Among 9 crystals of three elements, we look for one whose refractive index equals 1.72 to within 0.05. The refractive index is calculated with PBEsol in Quantum ESPRESSO, one candidate after another. Each candidate's band gap is already available from earlier calculations, and the table below sets these values out.

\begin{tabular}{lrr}
\hline
candidate & structure & band gap (eV) \\
\hline
Cs2IBr & Heusler & 4.130 \\
Cs2HgSe2 & Pbam & 1.898 \\
B2AsP & P3m1 & 0.889 \\
Ba2Cl3F & Pn-3m & 5.455 \\
LiH2N & I-4 & 3.251 \\
Al3AsP2 & Imm2 & 1.331 \\
MgZnS2 & R-3m & 1.930 \\
Na3LiCl4 & Pm-3m & 5.178 \\
Hf3SnO8 & P-43m & 3.937 \\
\hline
\end{tabular}

Within crystals of three elements, earlier results show that a lower refractive index is mostly found together with a larger band gap, and we let this guide the choice.

The search opens with Cs2HgSe2, whose calculated refractive index is 2.07. This is too high, so a crystal with a larger band gap is chosen next: LiH2N, with a band gap of 3.251 eV. It gives 1.68. With this result inside the tolerance, we have found the crystal we were looking for.